### Finding the thickness of a film with (11-20) faces that gives ZnCdO2 (R3m) a chosen minimum direct gap

The question is which thickness of a film with (11-20) faces brings the minimum direct gap of ZnCdO2 (R3m) to 0.64 eV within 0.02 eV. It is answered by runs with LDA in GPAW. Results can be obtained at 5, 6.6, 8.3 and 10 Å only.

The search starts at 5 Å. The result is 1.02 eV. At the extreme setting of the first run, the value is too high. This leaves settings on one side only. The search moves to 6.6 Å. It gives 0.86 eV. That moved toward the target but stopped short. A run further on, at 10 Å, gives 0.65 eV. This is within the tolerance of the target. The search ends with three runs in total.